For TiMoN2 (P6_3/mmc), the lattice parameter a depends on pressure. Which value gives 2.787 Å, within 0.002 Å? PBEsol calculations in VASP 6.6.1 decide. For this search, the available settings are 0, 4, 8, 12 and 16 GPa. Values in between cannot be calculated.

Run one is at 0 GPa. It yields 2.834 Å. Our value is too high. Because pressure usually shortens the lattice parameters, the search moves toward 4 GPa. That run gives 2.821 Å.

A straight line through the last two runs reaches the target near 14.5 GPa. The closest available setting is 16 GPa. It gives 2.787 Å. It meets the tolerance. In total the search took three runs.